### Step by step: screening crystals that contain strontium for their Young's modulus

We want to find, among 8 crystals that contain strontium, a crystal with a Young's modulus of 235.72 GPa, allowing 8.00 GPa either way. The Young's modulus is calculated for one candidate after another with MACE-MPA-0 in MACE 0.3.16. From earlier calculations, we already know the mean nearest-neighbour distance of each candidate. They are listed here.

```
candidate	structure	mean nearest-neighbour distance (Å)
BaSr2Sn3O9	Cmmm	2.223
Sr2HfGeO6	Fm-3m	2.112
SrCaBrCl3	R3m	2.960
Sr3HfTa2O9	Cmmm	2.203
Sr3ZnO	Pm-3m	2.808
BaSrGe2O6	P4/mmm	2.104
Ba2Na3SrP3	Amm2	3.066
SrNbCrPbO6	F-43m	2.181
```

For crystals that contain strontium, earlier results suggest that a larger mean nearest-neighbour distance usually goes with a lower Young's modulus. This helps us decide which candidate to try.

First up is SrNbCrPbO6, for which we obtain 208.73 GPa. To bring the value up toward the target, we try BaSrGe2O6, with a smaller mean nearest-neighbour distance of 2.104 Å. The result is 265.33 GPa. From a linear estimate through the last two points, the target lay near a mean nearest-neighbour distance of 2.144 Å. The nearest candidate left was Sr2HfGeO6, with 2.112 Å. Its result was 249.65 GPa. The search is now finished, and it has not found the crystal we were after. From the rule behind the search and the values computed so far, the mean nearest-neighbour distance should fall between 2.112 Å and 2.181 Å. Checking the remaining candidates shows that none of them is in this range. The nearest result came from Sr2HfGeO6, at 249.65 GPa.